The aim is a mean nearest-neighbour distance of 2.6847 Å for InAs (wurtzite), within 0.0007 Å, and the setting to vary is the biaxial strain in the (10-10) plane. Each run is a MACE-MPA-0 calculation in MACE. Runs are possible at -0.8, 0, +0.8 and +1.6 %, and at no other settings.

To start, I take 0 % and get 2.6822 Å.

The current result is too low. I use the fact that stretching a crystal usually moves its atoms apart, so +0.8 % is the natural next step. It gives 2.6847 Å.

This is close enough to the target of 2.6847 Å, and the search ends after two runs.